## Finding the biaxial strain in the (110) plane that gives Rb2S (antifluorite) a set band gap

The question is which biaxial strain in the (110) plane brings the band gap of Rb2S (antifluorite) to 2.411 eV, within 0.006 eV. Each run uses rSCAN in GPAW. All crystal structures had first been relaxed with PBEsol. Runs can be made at -1.2, 0, +1.2 and +2.4 % and at no other settings.

Run one: 0 %, with 2.388 eV. This is below the target. To find the direction, a second run follows at +2.4 %, giving 2.298 eV. Wrong direction. The next run, at -1.2 % on the other side, gives 2.409 eV. This is within tolerance of the target, 2.411 eV, and the search ends after three runs.